## Selecting from crystals that contain zirconium by band gap

Out of 12 crystals that contain zirconium, one with a band gap of 2.125 eV is sought, within 0.090 eV. Each candidate is calculated in turn with PBE in CP2K 2026.2. For each candidate, the formation energy is already known from previous calculations. The table lists these values.

| candidate | formation energy (eV/atom) |
|---|---|
| Zr2HfSnO8 (P-1) | -2.9215 |
| SrZrAl2O6 (P4/mmm) | -2.9245 |
| ZrTaSi2 (Pmmm) | -0.3698 |
| ZrHfS4 (I4_1/a) | -1.3907 |
| ZrHf4Ta3Si8 (Pmm2) | -0.4008 |
| Zr2HfCN2 (Imm2) | -1.6228 |
| Zr4CdGeC2 (P-6m2) | -0.7337 |
| CaZrAl2O6 (P4/mmm) | -2.9249 |
| ZrSi2N4 (Pm) | -1.0143 |
| ZrHfPb2O6 (Pmm2) | -2.5148 |
| ZrHfSO3 (Amm2) | -2.9047 |
| ZrGa3 (I4/mmm) | -0.4871 |

Earlier results for crystals that contain zirconium show that those with a higher formation energy mostly have a smaller band gap. This guides the choice of the next candidate. The first candidate is Zr2HfSnO8. Its band gap comes out as 2.340 eV. Too high. The search moves to a higher formation energy and takes ZrHfPb2O6 (-2.5148 eV/atom). Its result is 2.214 eV. This is the crystal the search was aiming for.